Goal: among 13 crystals that contain indium, find one with a band gap of 1.18 eV within 0.05 eV. Each candidate is calculated in turn with PBEsol using GPAW 26.7.0. All crystal structures had been relaxed with LDA before these calculations.

For guidance, the known mean atomic mass of each candidate appears in the following table.

```
candidate           mean atomic mass (u)
Sc5InN6 (P-3m1)                       35
GaInSbAs (P3m1)                       95
Ga5InN6 (P-3m1)                       46
CsIn4Se3 (P4/mmm)                    104
InAuTe2 (P-6m2)                      142
InPd2As (Pmn2_1)                     101
Li5InTeN2 (P4/mmm)                    34
InGeSbTe4 (I-4m2)                    117
Y2ScAlGaIn3N8 (Cm)                    48
YScIn2N4 (P2/m)                       52
InCuTe2 (I-42d)                      108
GaInSb2 (Pmn2_1)                     107
AlGa6InAs8 (I-42m)                    72
```

Earlier results for crystals that contain indium show that those with a higher mean atomic mass mostly have a smaller band gap. This guides the choice.

First up: YScIn2N4, with a band gap of 1.85 eV.

Too high. Turning to a higher mean atomic mass, the next candidate is GaInSbAs (95 u), which gives 0.00 eV.

Drawing a straight line through the last two points suggests a mean atomic mass of roughly 68 u, so AlGa6InAs8 (72 u) is next. It gives 0.68 eV.

Between 52 u and 72 u is where the mean atomic mass of the wanted crystal should lie, judging by the results so far and the rule used for the search. No untried candidate lies in that range, so the search ends without a result. The closest value, 0.68 eV, belongs to AlGa6InAs8.